Here the goal is a volume per atom of 11.683 Å³ for MgF2 (rutile), within 0.030 Å³, and the setting to vary is biaxial strain in the (110) plane. All runs use CHGNet 0.3.0 in the chgnet package. Keep in mind that calculations could only be done for 0, +1, +2 and +3 %.

The first run, at 0 %, gives 11.303 Å³.

The value so far is too low. Since stretching a crystal usually gives it more volume, the next setting to try is +2 %, which gave 11.673 Å³.

That is within tolerance of the target, so the search stops here.